# Search over biaxial strain in the (0001) plane for a target volume per atom in WSnS4 (P-6m2)

This section describes a search for the biaxial strain in the (0001) plane that brings the volume per atom of WSnS4 (P-6m2) to 18.7 Å³, within a tolerance of 0.1 Å³. All runs used PBE+D3(BJ) in VASP 6.6.1. Runs could be performed only at -2.4, -1.2, 0, +1.2 and +2.4 %.

The search begins at 0 %, with a result of 19.5 Å³.

At this point the value is too high. It is known that stretching a crystal usually gives it more volume. Following this, we chose -2.4 %, which gives 18.7 Å³. This is within the tolerance, so the search is complete.